# How I found the strain along [1-100] under uniaxial stress for a chosen volume per atom in ScAlInN3 (P3m1)

The question is at which strain along [1-100] under uniaxial stress the volume per atom of ScAlInN3 (P3m1) reaches 10.462 Å³, within 0.010 Å³. I answered it with LDA calculations in VASP 6.6.1. My runs are limited to -4.5, -3, -1.5 and 0 %, with nothing in between.

At -1.5 % the first calculation gives 10.389 Å³. The current value is too low. I went to 0 % because stretching a crystal usually gives it more volume, and that run returned 10.469 Å³. That meets the target within the tolerance, after two runs. For exactly 10.462 Å³, interpolation between the runs gives about -0.13 %.